Finding the pressure at which ZnO (wurtzite) reaches a target elastic constant C11

The task is to find the pressure at which ZnO (wurtzite) has an elastic constant C11 of 203.23 GPa, to within 2.00 GPa. Calculations with PBEsol, performed in Quantum ESPRESSO 7.5, provide the answer. The setup permits calculations at 0, 4, 8 and 12 GPa, and no other values can be chosen.

The run at 8 GPa serves as a starting point and gives 226.97 GPa.

The result exceeds the target. With only one run, the direction is not yet known, so 4 GPa is tried next, giving 215.45 GPa.

A straight line through the last two runs reaches the target at about −0.2 GPa. The nearest available setting is 0 GPa, which gives 203.12 GPa.

With this value the target of 203.23 GPa is met within the tolerance, and the search is finished.